We search 11 crystals of space group Imm2 that contain tin for a mean nearest-neighbour distance of 2.542 Å, within 0.020 Å, running PET-MAD-S 1.6 in UPET on a single candidate at each step.

We already know the mean atomic mass of each candidate. The values follow.

\begin{tabular}{lr}
\hline
candidate & mean atomic mass (u) \\
\hline
SiGe3Sn2 & 81 \\
SnPb4Te4Se & 154 \\
Au2SnS3 & 101 \\
Au2SnSe3 & 125 \\
Ge2SnC3 & 50 \\
Au2SnTe3 & 149 \\
Si2Ge3Sn & 65 \\
Cd2SnTeSe2 & 105 \\
Sn5Te2Se2S & 104 \\
Hg2SnTeSe2 & 134 \\
Si4GeSn5 & 78 \\
\hline
\end{tabular}

Earlier results for crystals of space group Imm2 that contain tin show that those with a higher mean atomic mass mostly have a larger mean nearest-neighbour distance. This guides the choice of the next candidate.

We start with Au2SnTe3, which gives 2.733 Å.

Too high, so we turn to Au2SnSe3, whose mean atomic mass of 125 u is lower. It gives 2.531 Å.

This crystal matches the target of 2.542 Å, so no further candidate is needed.